Among 13 crystals that contain silver, one with a basal-plane thermal expansion coefficient at 300 K of 26.75 ×10⁻⁶/K is sought, within 0.70 ×10⁻⁶/K. The basal-plane thermal expansion coefficient at 300 K comes from PBEsol runs in VASP, one candidate after the other.

Each candidate's formation energy is already known from earlier calculations, as listed below.

| candidate | structure | formation energy (eV/atom) |
|---|---|---|
| BaAgBi | P6_3/mmc | -0.6760 |
| BaAgAs | P6_3/mmc | -0.8122 |
| AlAg | NiAs type | -0.0756 |
| InAg2Au | P-3m1 | 0.0148 |
| InAgO2 | P6_3/mmc | -1.1073 |
| Ag2F | CdI2 type | -0.6812 |
| GaAgO2 | P6_3/mmc | -1.3277 |
| BaAgAs | P-6m2 | -0.7922 |
| AlAg | WC type | -0.0823 |
| AlAgO2 | P6_3/mmc | -2.0621 |
| Al3Ag | P4/mmm | -0.0326 |
| Al2CuAg | P-6m2 | -0.0822 |
| AlCuAg | P3m1 | -0.0325 |

In earlier results for crystals that contain silver, formation energy and basal-plane thermal expansion coefficient at 300 K mostly rise together. A candidate with a higher formation energy is therefore expected to have a larger basal-plane thermal expansion coefficient at 300 K.

Starting with AlAgO2 gives 9.01 ×10⁻⁶/K.

Since the value is too low, BaAgBi is tried next for its higher formation energy of -0.6760 eV/atom. It gives 14.77 ×10⁻⁶/K.

Too low. Next comes InAg2Au, with a higher formation energy of 0.0148 eV/atom. Result: 26.40 ×10⁻⁶/K.

That matches 26.75 ×10⁻⁶/K within the tolerance. The search stops after three runs.